### The pressure at which GeSn3O8 (I-42m) attains a given volume per atom

The question is at which pressure the volume per atom of GeSn3O8 (I-42m) reaches 10.6 Å³, within 0.1 Å³. Calculations with rigid-ion Morse in LAMMPS provide the answer. Only the settings 0, 5, 10 and 15 GPa can be examined, as the runs are restricted to these values.

The first calculation, at 0 GPa, gives 11.2 Å³. It is known that pressure lowers the volume per atom. As the result so far was too high, the search continued with 5 GPa, yielding 10.9 Å³. According to a linear estimate from the last two runs, the target lies near 10.0 GPa. At 10 GPa, the nearest setting available, the calculation yields 10.6 Å³. This is close enough to the target of 10.6 Å³, and the search ended after three runs.